The question is at which biaxial strain in the (0001) plane the volume per atom of GeTe (R3m) reaches 28.31 Å³, within 0.04 Å³. Calculations with r2SCAN in VASP answer it. Only the settings -1.6, -0.8, 0, +0.8 and +1.6 % are available for runs.

A first run at 0 % gives 27.87 Å³. The current value is too low. It is known that stretching a crystal usually gives it more volume. The next setting is chosen on that basis. The run uses +1.6 %. It gives 28.30 Å³. This lies within the tolerance. The search ends after two runs.